Finding the pressure that gives PbAs2S4 (Pnma) a chosen volume per atom

This search uses PBE in GPAW 26.7.0 to find the pressure at which PbAs2S4 (Pnma) reaches a volume per atom of 21.228 Å³ within 0.200 Å³. Keep in mind that the search is limited to the settings 0, 2, 4 and 8 GPa, because runs can only be carried out at these.

Our first calculation is at 0 GPa. The result is 23.550 Å³. The result so far is too high. Since pressure lowers the volume per atom, the next setting should lie on the side that corrects this, so we ran 4 GPa, which gave 20.876 Å³. At 0 GPa we were on one side of the target and at 4 GPa on the other. The next run, at 2 GPa, sits between the two and gives 21.815 Å³. Neither 2 GPa nor 4 GPa gives a result within the tolerance, although the target of 21.228 Å³ lies between them and they are neighbours among the available settings. We therefore take 4 GPa as the closest, with 20.876 Å³. If the result changed linearly between the two, the target would be reached at about 3.3 GPa.